Which of 10 crystals of two elements has a volume per atom of 12.9 Å³, within 0.5 Å³? The volume per atom is calculated with PBE in VASP, one candidate at a time.

We already have the mean atomic mass for all candidates, as listed here.

```
candidate,mean atomic mass (u)
Ge2N (P6/mmm),53
K2Sm (cubic Laves),76
VMn (CsCl type),53
AlH4 (Pm-3m),6
Ti5C (P6mm),42
TiC (Pm-3m),30
As2S (P6/mmm),61
Si3Bi (P6/mmm),73
Hf2Sb (P4/mmm),160
BeTe2 (CdI2 type),88
```

In previous results for crystals of two elements, the volume per atom is mostly larger when the mean atomic mass is higher. That trend guides which candidate to try. The first candidate is Ti5C, with a volume per atom of 17.9 Å³. The result is too high. We move to a crystal with a lower mean atomic mass, TiC (30 u), which gives 12.8 Å³. The result is within the tolerance. This is the crystal we were searching for.